For Co2Ni2Pd (R-3m), the density should come to 9.830 g/cm³, within 0.020 g/cm³, and the task is to find the biaxial strain in the (0001) plane that does this. Calculations are made with PBEsol in VASP 6.6.1. Runs are possible only at the following settings: -1, 0, +1 and +2 %.

At 0 % the result is 9.953 g/cm³. So far the result is too high. It is known that stretching a crystal usually lowers its density. That points to +1 % as the next setting, and it gives 9.819 g/cm³. This meets the target of 9.830 g/cm³ within the tolerance, which ends the search.